# Finding the share of Cd replaced by Zn that gives CdTe (zinc blende) a chosen maximum zone-centre vibration frequency

The goal is the share of Cd replaced by Zn at which CdTe (zinc blende) has a maximum zone-centre vibration frequency of 173.26 cm⁻¹, to within 0.40 cm⁻¹. Each run uses PET-MAD-S 1.6 in UPET. Calculations can be done for 0, 25, 50, 75 and 100 % and for no other setting.

A first calculation at 0 % gives 138.95 cm⁻¹. The result is too low, and the first run sat at the edge of the range. So only one direction is left. Running 25 % gives 164.50 cm⁻¹. The last step went the right way, but not far enough. We go further, to 50 %, and get 172.29 cm⁻¹. The value is still short of the target, though moving the right way. The next run, at 75 %, gives 174.11 cm⁻¹. No setting meets the target of 173.26 cm⁻¹. The neighbouring settings 50 % and 75 % bracket it, but neither result is within the tolerance. The closer one is 75 %, with 174.11 cm⁻¹. A straight line between the two results reaches 173.26 cm⁻¹ at about 63 %.